**The band gap of crystals that contain nitrogen and the search for a wanted value**

Among 10 crystals that contain nitrogen, the task is to identify a crystal whose band gap equals 8.91 eV within 0.10 eV. Each candidate in turn is calculated with G0W0@PBE in VASP. Structural relaxation had been carried out with PBEsol before the properties were calculated. Each candidate's mean atomic mass is known from the outset and is listed below.

| candidate | structure | mean atomic mass (u) |
|---|---|---|
| ZrNF | half-Heusler | 41.4 |
| Al2GaB3N6 | P31m | 20.0 |
| AlBPN | P3m1 | 20.7 |
| YScIn2N4 | Pmm2 | 52.4 |
| GaN | NiAs type | 41.9 |
| MgGeN2 | R-3m | 31.2 |
| Sc3GaN4 | P-43m | 32.6 |
| GaAl3N4 | Pm-3m | 25.8 |
| AlNO4 | I-4 | 17.5 |
| Al2GaInN4 | P-42m | 36.8 |

For crystals that contain nitrogen, it is known from earlier results that the mean atomic mass and the band gap mostly move in opposite directions: those with a higher mean atomic mass tend to have a smaller band gap. This served as a guide in choosing. As a starting point, Al2GaInN4 is calculated, giving a band gap of 3.07 eV. As this is below the target, the next candidate is AlNO4, whose mean atomic mass of 17.5 u is lower. Its calculation yields 8.90 eV. This crystal is therefore the one that was sought, found after two runs.